# Looking for a target elastic constant C33 among crystals that contain lead

Here's the question. We have 11 crystals that contain lead. Which one has an elastic constant C33 of 71 GPa, within 10 GPa? We calculate the elastic constant C33 with PBEsol in VASP, one candidate at a time. The table below shows the volume per atom for each candidate. We have these from earlier calculations.

<table>
<tr><th>candidate</th><th>structure</th><th>volume per atom (Å³)</th></tr>
<tr><td>Mg3Pb2As2O2</td><td>I4/mmm</td><td>18.25</td></tr>
<tr><td>SiPbS4</td><td>I-4</td><td>25.42</td></tr>
<tr><td>CdPb2Se3</td><td>P-3m1</td><td>26.29</td></tr>
<tr><td>BaSn2PbO6</td><td>P4/mmm</td><td>13.84</td></tr>
<tr><td>CuPbO2</td><td>P4/mmm</td><td>13.46</td></tr>
<tr><td>WPbO4</td><td>I4_1/a</td><td>14.82</td></tr>
<tr><td>CdPbSe2</td><td>R-3m</td><td>25.25</td></tr>
<tr><td>BaPb2P2</td><td>P-3m1</td><td>29.92</td></tr>
<tr><td>HfSnPb2O6</td><td>P4/mmm</td><td>13.70</td></tr>
<tr><td>PbTiO3</td><td>P4mm</td><td>12.58</td></tr>
<tr><td>Ba2TiPbO6</td><td>P4/mmm</td><td>14.12</td></tr>
</table>

We look at earlier results for crystals that contain lead. Those with a larger volume per atom mostly show a lower elastic constant C33. So we choose with that in mind. The first run is SiPbS4, and it gives 31 GPa. That's below the target. We go for a smaller volume per atom: Mg3Pb2As2O2, with 18.25 Å³. Result: 87 GPa. The value is too high, so we move to a larger volume per atom. We take CdPbSe2 (25.25 Å³) and get 86 GPa. So the search ends without a match. From what we have seen, and from the rule we used, the right crystal would have its volume per atom between 25.25 Å³ and 25.42 Å³. No remaining candidate has that. The closest was CdPbSe2, with 86 GPa.